This search looks for the strain along [100] under uniaxial stress that gives Fe3NiB4 (Cm) a transverse strain of 0.216 %, within 0.030 %. All runs use PBE in VASP. The available settings are -1, -0.5, +0.5 and +1 %. No others can be run.

The search starts at +1 %, which gives -0.298 %.

The result is too low. From physics, a crystal that is stretched in one direction usually shrinks across it. That points to -0.5 % as the next setting. -0.5 % gives 0.153 %.

The change was in the right direction. A further step to -1 % gives 0.308 %.

-1 % and -0.5 % are adjacent settings. Their results bracket the target of 0.216 %. Neither lies within the tolerance. The nearer one is -0.5 %, giving 0.153 %. The target would be reached at about -0.70 % on a straight line between them.